The aim is to locate the share of Ti replaced by Zr for which the volume per atom of Sc4Ti3O12 (R-3) comes to 11.33 Å³ within 0.07 Å³, using SevenNet-0+D3(BJ) in SevenNet 0.13.0. Runs are only possible at 0, 33.3, 66.7 and 100 %, so the answer has to come from one of those settings.

The search begins at 0 %, which gives 10.72 Å³.

The first run used the setting at the very end of the range, and its result was too low, so the search continued with the settings on the only side left, beginning with 33.3 %. It gave 11.33 Å³. That is within the tolerance of the target, so the search stops here.